Calculations at the r2SCAN+D3(BJ) level in the unnamed code are used here to find at which biaxial strain in the (001) plane the band gap of V2O5 (P2_1/m) equals 1.70 eV, within 0.01 eV. We can run the calculations at -2.4, -1.2, 0, +1.2 and +2.4 %, and at no other settings.

The search begins at 0 %, which gives 1.81 eV. Since the value is too high and a single run gives no direction, −2.4 % is tried next, with a result of 1.97 eV. A straight line through the last two runs reaches the target at about +1.7 %. The nearest available setting is +1.2 %, which gives 1.74 eV. Not far enough yet. Continuing in the same direction to +2.4 % gives 1.70 eV. That is close enough to 1.70 eV, and the search stops after four runs.